**Search over biaxial strain in the (11-20) plane for a wanted band gap of LiO (P6_3/mmc)**

The band gap of LiO (P6_3/mmc) is to reach 4.37 eV within 0.01 eV. The biaxial strain in the (11-20) plane needed is found by calculations with HSE06 in VASP. Before these calculations, all structures were relaxed with r2SCAN. Calculations can be run at -1, 0, +1 and +2 % and at no other settings.

At 0 % the value is 4.44 eV.

Too high. One run does not show which way to go, so a second run at -1 %: 4.50 eV.

By a straight line through the last two runs, the target lies at about +1.2 %. Run at +1 %, the nearest available: 4.37 eV.

That matches 4.37 eV within tolerance, and the search stops here, after three runs.